We seek the biaxial strain in the (001) plane at which Sr2TiSnO6 (I4/m) has a density of 5.708 g/cm³, to within 0.006 g/cm³, and determine it with PBEsol calculations in CP2K. We are restricted to the settings -0.5, 0, +0.5 and +1 %, since these are the only ones for which calculations can be run.

The search starts at 0 %, where the calculation gives 5.674 g/cm³. The value so far is too low. Since stretching a crystal usually lowers its density, the next setting lies on the side that corrects this, and it is −0.5 %. It gives 5.710 g/cm³. This is close enough to the target, and no further run is needed.